A search by density among crystals of four elements

Which of these 10 crystals of four elements has a density of 6.1 g/cm³, within 0.2 g/cm³? Each candidate is calculated in turn, with LAK in VASP 6.6.1. The mean atomic mass is known for all of them. It is listed below.

| candidate | structure | mean atomic mass (u) |
|---|---|---|
| CdSiSbN | P3m1 | 69 |
| MgSnB2O6 | R-3 | 26 |
| Rb2CaMgF6 | Fm-3m | 35 |
| Ca2LaSiP | P4mm | 56 |
| KGeAsCl2 | P-6m2 | 52 |
| In3BAs2P2 | Pmm2 | 71 |
| ZrSnPb2O6 | I4mm | 72 |
| V2SiS2N2 | P-6m2 | 32 |
| Hf2NbCN2 | Imm2 | 82 |
| Zr2HfTiO8 | C2/m | 45 |

The choice rests on earlier results for crystals of four elements. In these, the mean atomic mass and the density mostly rise together.

First candidate: V2SiS2N2, giving 4.5 g/cm³. The last result is too low. So a crystal with a higher mean atomic mass is next: Zr2HfTiO8, with 45 u. It gives 6.0 g/cm³. This is the crystal that was sought.